The aim is to find, among 10 crystals of space group I4/m, one with a bulk modulus of 103.9 GPa ± 7.0 GPa. Candidates are calculated one by one with EAM in LAMMPS.

For each candidate, the volume per atom from earlier calculations is shown in the table.

| candidate | volume per atom (Å³) |
|---|---|
| CoNi2Pt12 | 14.1 |
| CoAu4 | 15.8 |
| Ni2CuPt12 | 14.1 |
| NiAg4 | 16.1 |
| Co2NiPt12 | 14.1 |
| AgW4 | 16.5 |
| Ta8Ni3Pt | 16.0 |
| Ag4Mo | 17.2 |
| Pd4W | 15.6 |
| Al4Pt | 15.5 |

The choice is guided by earlier results for crystals of space group I4/m. In these, the bulk modulus is mostly lower where the volume per atom is larger. The first candidate is Ni2CuPt12. Its bulk modulus comes out at 274.0 GPa. Too high. Next is AgW4, whose volume per atom is larger at 16.5 Å³. The result is 254.1 GPa. To bring the value down, a crystal with a larger volume per atom is chosen. This is Ag4Mo (17.2 Å³), which gives 103.6 GPa. This meets the target of 103.9 GPa. The search ends here.